We seek, among 14 crystals that contain lead, a crystal whose shear modulus is 73 GPa to within 3 GPa. Each candidate is calculated in turn using PET-OMat-S in UPET.

Earlier calculations give the following values of volume per atom for the candidates.

```
candidate     structure  volume per atom (Å³)
MnCo2RuPb2        P-3m1                 15.85
HgPt10Si2Pb        Pmmm                 16.64
TaPb2BiS6          C2/m                 25.42
Cs2SnPbI3Cl3       Pmmm                 44.30
Ge3Pb              P3m1                 28.62
Ba4SnPb3S8           P1                 31.81
La2Sn5Pb           Pmmm                 28.42
Li2CdPb         Heusler                 20.18
SiPb11               P1                 31.20
Na2In3Sn2Pb        Pmmm                 27.26
Sr2HfPbO6        P4/mmm                 14.88
SrRu2PbO6         Fm-3m                 12.62
Si5PbC6            P31m                 11.57
Li2ZnAg4Pb         R-3m                 18.02
```

Earlier results for crystals that contain lead show that those with a larger volume per atom mostly have a lower shear modulus. This guides the choice of the next candidate. For Ba4SnPb3S8, the first candidate, the calculation gives 14 GPa. This is too low, so a crystal with a smaller volume per atom is tried next: Li2ZnAg4Pb, whose volume per atom is 18.02 Å³. It gives 15 GPa. The result falls short of the target. We therefore choose Si5PbC6, whose volume per atom is smaller (11.57 Å³), and obtain 153 GPa. Linear estimate from the last two points: a volume per atom of about 15.31 Å³. The closest remaining candidate is Sr2HfPbO6, at 14.88 Å³, which gives 73 GPa. Sr2HfPbO6 meets the target with 73 GPa. The search took four runs.